There are 9 crystals that contain aluminium to choose from. We want one whose quasiparticle mass enhancement is 1.64, within 0.07, and we calculate one candidate at a time with PBEsol+DMFT in w2dynamics. The crystal structures were relaxed beforehand with PBEsol, a different method from the one used for these values. The DMFT results are for the paramagnetic state at 600 K. Earlier calculations provide a useful starting point. The table lists the maximum instantaneous d-shell moment of every candidate.

<table>
<tr><th>candidate</th><th>structure</th><th>max. instantaneous moment of a d shell (μB)</th></tr>
<tr><td>AlFe6Ge2</td><td>P-62m</td><td>2.14</td></tr>
<tr><td>NdAl2Ni</td><td>Cmcm</td><td>0.98</td></tr>
<tr><td>MnAl</td><td>CsCl type</td><td>2.57</td></tr>
<tr><td>AlGaFe3</td><td>R-3m</td><td>2.06</td></tr>
<tr><td>TiAl10W</td><td>P312</td><td>1.69</td></tr>
<tr><td>AlGaCo2Cu2Ru2</td><td>P4mm</td><td>1.53</td></tr>
<tr><td>Ti4Al3CoCu8</td><td>P4/mmm</td><td>1.69</td></tr>
<tr><td>AlCoCuRu</td><td>P4mm</td><td>1.50</td></tr>
<tr><td>Ti2AlN</td><td>R-3m</td><td>1.55</td></tr>
</table>

A trend from earlier results guides the choice. Among crystals that contain aluminium, those whose maximum instantaneous d-shell moment is larger mostly have a quasiparticle mass enhancement that is larger.

1. The search opens with NdAl2Ni, whose quasiparticle mass enhancement turns out to be 1.04.
2. We are below the target, so the next crystal should have a larger maximum instantaneous d-shell moment. AlCoCuRu fits, with 1.50 μB, and gives 1.60.

That is close enough to 1.64, and the search ends with this crystal.